VWS4 (P-6m2): finding the biaxial strain in the (0001) plane that gives the wanted density

We look for the biaxial strain in the (0001) plane at which the density of VWS4 (P-6m2) reaches 6.04 g/cm³, within 0.01 g/cm³, and answer this with PBE+D3(BJ) calculations in VASP. At present the workflow accepts just the settings -3, -2, -1 and 0 %.

The first result is 5.94 g/cm³, at 0 %. The current value is too low, and stretching a crystal usually lowers its density. The next run therefore uses -1 % and returns 6.04 g/cm³. This falls within the tolerance, which completes the search in two runs.